For RbAgI2 (P-3m1), we seek the pressure at which the volume per atom comes to 34.2 Å³ within 0.2 Å³, using PBEsol calculations in VASP. Calculations are available only at 0, 1, 2, 3 and 4 GPa, so the answer must be chosen from these settings.

In the first run, at 4 GPa, the value obtained is 31.3 Å³. Because pressure lowers the volume per atom, a value that is too low calls for a move to 3 GPa. That setting gives 32.1 Å³. From a linear estimate based on the last two runs, the target should lie near 0.4 GPa. The run at 0 GPa, the nearest available setting, gives 35.5 Å³. A linear estimate places the target at about 1.1 GPa. At 1 GPa, the nearest available setting, the result is 34.1 Å³. The result is within the tolerance, which ends the search after four runs.